**Looking through crystals that contain platinum for a given density of states near the Fermi level**

This entry records a search among 10 crystals that contain platinum for a density of states near the Fermi level of 0.39 states/eV per atom, within 0.03 states/eV per atom. I run r2SCAN in the unnamed code for one candidate at a time. I list the mean nearest-neighbour distance of each candidate here, as known from earlier calculations.

```
candidate    structure  mean nearest-neighbour distance (Å)
NiCu2Pt         P4/mmm                                2.574
Pd2Pt           I4/mmm                                2.765
ZnPt3       Cu3Au type                                2.755
Cu4Pt             Immm                                2.518
YPt2PbP         P4/nmm                                2.664
PdPtSi2         Pmc2_1                                2.425
CuPtIrRu          P3m1                                2.628
NbPtRh2         P4/mmm                                2.746
Pt2W              Immm                                2.729
Al4CoNiPt2        Amm2                                2.504
```

Earlier results for crystals that contain platinum show that those with a larger mean nearest-neighbour distance mostly have a higher density of states near the Fermi level. I use this to guide the choice. Starting with Pd2Pt, I obtain a density of states near the Fermi level of 1.88 states/eV per atom. The result is too high. Next is PdPtSi2, whose mean nearest-neighbour distance is smaller at 2.425 Å, and it gives 0.26 states/eV per atom. The result is too low. Next is Al4CoNiPt2, whose mean nearest-neighbour distance is larger at 2.504 Å, and it gives 0.41 states/eV per atom. This is the crystal I was looking for.